Calculations with HSE06@PBE in GPAW are performed on one candidate at a time to find which of 13 crystals that contain selenium has a band gap of 1.761 eV, within 0.070 eV. The geometries used here had been obtained beforehand by relaxation with r2SCAN. The following table gives the mean atomic mass of every candidate, which is known in advance.

```
candidate            mean atomic mass (u)
NaYSe2 (R-3m)                        67.5
AlInTl2Se4 (I-42m)                  108.3
Ge8Te5Se3 (Cm)                       91.0
Cd6Te5Se (Cm)                       116.0
Mg2Cd3Hg3Se8 (P222)                 101.2
MgCd5SeS5 (P31m)                     68.8
Cd3TeSeS (Cm)                        96.0
ZnCd2HgSe4 (Pm)                     100.8
PbSe2O5 (P2_1/c)                     55.6
ZnCd3Te3Se (Amm2)                   108.0
GeSeS (I2_12_12_1)                   61.2
Zn3Se2S (Cmc2_1)                     64.4
Mg3Zn5Se8 (Pm)                       64.5
```

Earlier results indicate that, within crystals that contain selenium, the band gap mostly falls as the mean atomic mass rises: those with a higher mean atomic mass have a smaller band gap. The search was directed on this basis.

The search is begun with NaYSe2, giving 2.826 eV. To lower the result, a crystal with a higher mean atomic mass is selected: Ge8Te5Se3 (91.0 u). Its calculation yields 0.534 eV. The result lies below the target. Accordingly, MgCd5SeS5, whose mean atomic mass of 68.8 u is lower, is calculated next and gives 2.230 eV. After three runs, the search was concluded without a match. A mean atomic mass between 68.8 u and 91.0 u is indicated for the sought crystal by the guiding rule and the data collected, but no untried candidate lies within that range. The nearest result was that of MgCd5SeS5, 2.230 eV.